# SrCaHf2O6 (P4/mmm): pressure required for a given band gap

This report covers a search for the pressure that gives SrCaHf2O6 (P4/mmm) a band gap of 5.254 eV within 0.005 eV, based on mBJ calculations in VASP. Structures used here come from an earlier relaxation with PBEsol. Calculations are restricted to the settings 0, 2.5, 5 and 10 GPa.

The first run, at 0 GPa, gives 5.145 eV. Setting 5 GPa was chosen next. The first run, at the end of the available range, had given a value below the target, which leaves only settings on one side. The run with 5 GPa gives 5.205 eV. By a linear estimate the target lies at about 9.1 GPa. The nearest setting, 10 GPa, is run next and gives 5.254 eV. The search ends here, since the result is close enough to the target. Total: three runs.